Calculations with PBEsol in VASP were run to find the pressure that brings the elastic constant C44 of Pt (fcc) to 85 GPa, within 1 GPa. Runs are restricted to 0, 2.5, 5 and 10 GPa, and no intermediate settings can be computed.

Starting at 10 GPa, the calculation yields 98 GPa.

A value that is too high, from a first run at an extreme setting, leaves settings on one side only. Next in line was 2.5 GPa, which gave 85 GPa.

The target of 85 GPa is met within the tolerance, and no further runs are needed.